Goal: find the biaxial strain in the (001) plane at which the mean nearest-neighbour distance of Si2N2O (Cmc2_1) reaches 1.6717 Å, within 0.0007 Å. Calculations with SevenNet-l3i5+D3(BJ) in SevenNet 0.13.0. Runs are possible only at 0, +1, +2 and +3 %.

Starting at +3 %: 1.6856 Å.

As stretching a crystal usually moves its atoms apart, a value that is too high calls for a step toward +1 %. That run gives 1.6756 Å.

Straight-line estimate: +0.2 %. Next run at 0 %, the nearest available, returns 1.6719 Å.

Close enough to the target of 1.6717 Å. Search finished.